**WTeSe (single layer): choosing the biaxial strain in its plane to obtain a given mean nearest-neighbour distance**

The question is at which biaxial strain in its plane the mean nearest-neighbour distance of WTeSe (single layer) reaches 2.622 Å, to within 0.001 Å. Calculations with GPAW at the PBE level are used to answer it. Calculations are, however, available only at 0, +0.8, +1.6 and +2.4 %, so the answer must be drawn from these settings alone.

Starting at +1.6 %, one obtains 2.628 Å. It is known that stretching a crystal usually moves its atoms apart. As the result obtained so far is too high, the search moves accordingly to 0 %, where the value is 2.617 Å.

A straight line through the last two runs reaches the target at about +0.73 %. The nearest available setting is +0.8 %, which gives 2.622 Å. With the target met to within the tolerance, nothing further is required.